Screening crystals that contain magnesium by minimum direct gap

There are 8 crystals that contain magnesium to choose from. We want one whose minimum direct gap is 2.65 eV, to within 0.10 eV. The minimum direct gap is calculated for each candidate in turn, with VASP at the HSE06 level. We did not relax the structures again here. They had already been relaxed with r2SCAN. We list the mean atomic mass of each candidate, which is already known.

| candidate | structure | mean atomic mass (u) |
|---|---|---|
| MgZn4O5 | I-4m2 | 37 |
| Mg2AlAuTe4 | I-42m | 98 |
| MgSb2O6 | P4_2/mnm | 40 |
| MgZnO2 | Pmmn | 30 |
| Li2MgSiSe3S | Cm | 42 |
| MgZnSi2O6 | C2/c | 24 |
| MgZn2PbTe4 | P-4m2 | 109 |
| Mg2PbS3 | P-3m1 | 59 |

We pick candidates using earlier results for crystals that contain magnesium. In that group, a higher mean atomic mass mostly means a smaller minimum direct gap.

The search begins with MgZnSi2O6, which gives 6.18 eV.

Too high. We move to a higher mean atomic mass and try Mg2AlAuTe4 (98 u). The result is 2.04 eV.

The result is below the target. The next candidate should have a lower mean atomic mass. We take Li2MgSiSe3S, whose mean atomic mass is 42 u, and get 3.58 eV.

Above target. The next choice is Mg2PbS3, with a higher mean atomic mass of 59 u. Its result is 2.63 eV.

This is the crystal the search was after. It took four runs to find it.